Search among 13 crystals that contain beryllium for a density of 1.84 g/cm³ within 0.10 g/cm³, calculating one candidate at a time with PBE in the unnamed plane-wave code.

Known mean atomic mass of the candidates:

| candidate | structure | mean atomic mass (u) |
|---|---|---|
| BeAl | P6/mmm | 18 |
| Be5Sn | P-6m2 | 27 |
| Be3Cd | I4/mmm | 35 |
| Be3CdO4 | P-4m2 | 25 |
| BeCd2Se3 | P4mm | 78 |
| BeSe2 | P4/nmm | 56 |
| BeH | NiAs type | 5 |
| Be4Se3 | P-43m | 39 |
| Be8H | P-6m2 | 8 |
| ZnBe2Te5 | P3m1 | 90 |
| ZnBe2O3 | Cc | 22 |
| BaBe2 | cubic Laves | 52 |
| BeB | WC type | 10 |

For crystals that contain beryllium, earlier results link a higher mean atomic mass mostly to a higher density, which guides the next choice. Run 1 is BeCd2Se3, with density at 5.81 g/cm³. To bring the result down, BeH was tried, having a lower mean atomic mass of 5 u. It gives 1.48 g/cm³. Linear estimate from the last two results: mean atomic mass about 11 u. Closest remaining is BeB, at 10 u, giving 2.14 g/cm³. The result is too high, so Be8H follows, its mean atomic mass lower at 8 u. Result 1.78 g/cm³. This crystal lies within tolerance of the target, and the search is complete.